# Search over pressure for the target elastic constant C11 of SrS (rock salt)

At which pressure does the elastic constant C11 of SrS (rock salt) come to 146 GPa, within 2 GPa? Calculations with PBEsol in VASP answer this. Only the settings 0, 1, 2, 3 and 4 GPa can be run.

The search starts at 0 GPa, which gives 123 GPa.

The first run used an end setting of the range and the result was too low. Only settings on one side remain. The next run uses 1 GPa, which gives 134 GPa.

A straight line through the last two runs reaches the target at about 2.1 GPa. The nearest available setting is 2 GPa, which gives 145 GPa.

This satisfies the tolerance, so no further runs are needed. Total: three runs.